For Ga2SbAs (P-4m2), the mean nearest-neighbour distance is to be brought to 2.542 Å, within 0.001 Å, by varying the shear strain between [100] and [001]. Calculations with PET-MAD-S 1.6 in UPET 0.3.1 supply the values. Runs can be performed at 0, +1.12, +2.25 and +3.38 % and at no other settings.

Run one is made at 0 % and gives 2.546 Å. A value too high at the extreme setting leaves settings on one side only. Of these, +2.25 % comes next. Its result is 2.536 Å. By a linear estimate from the two most recent runs, the target lies at about +0.9 %. At +1.12 %, the nearest available setting, the result is 2.542 Å. This is within the tolerance, and the search ends.